Finding the biaxial strain in the (0001) plane that gives Zn3TeS2 (P3m1) a target in-plane stress

At which biaxial strain in the (0001) plane does the in-plane stress of Zn3TeS2 (P3m1) come to -1.609 GPa, within 0.300 GPa? To answer this, LDA calculations are run in GPAW 26.7.0 at several settings. Only the settings -2, -1, +1 and +2 % can be computed.

The starting point is +1 %, and the result there is 1.391 GPa. The current result is too high. Since more stretching needs more tensile stress, the next setting is chosen on the side that corrects this, which is -1 %. It gives -1.511 GPa. That is close enough to the target of -1.609 GPa, and the search stops after two runs.